# The biaxial strain in the (0001) plane at which MnAg2SiO4 (P-3m1) reaches a target maximum atomic spin moment

For MnAg2SiO4 (P-3m1), we search for the biaxial strain in the (0001) plane at which the maximum atomic spin moment equals 2.657 μB within 0.005 μB. All runs use PBE+D3(BJ) in VASP. Only 0, +1.5, +3 and +4.5 % are available as settings for the runs.

A first run at 0 % returns 2.555 μB.

The first run uses the extreme setting and gives a value that is too low. Only settings on one side remain, so the search moves to +3 %, which gives 2.615 μB.

A straight line through the last two runs reaches the target at about +5.1 %. The nearest available setting, +4.5 %, gives 2.658 μB.

That is close enough to the target 2.657 μB, and the search ends. It takes three runs in total.